**Matching the effective electron mass of SiGe4SnN8 (R3m) to a goal through the biaxial strain in the (0001) plane**

We want to find the biaxial strain in the (0001) plane at which SiGe4SnN8 (R3m) has an effective electron mass of 0.44 mₑ, give or take 0.01 mₑ. To find it, we run PBEsol calculations in the unnamed plane-wave code. The available settings are limited to -1, -0.5, 0, +0.5 and +1 %.

We start at 0 % and get 0.42 mₑ. The result falls short of the target, but one point alone gives no direction. A second run at −0.5 % yields 0.41 mₑ. Drawing a straight line through the last two results, we expect the target near +1.00 %. We take the closest available setting, +1 %, and get 0.49 mₑ. Between 0 % and +1 % the value passes the target. Trying +0.5 %, inside that range, we get 0.44 mₑ. The result is close enough to the target, so we are done after four runs.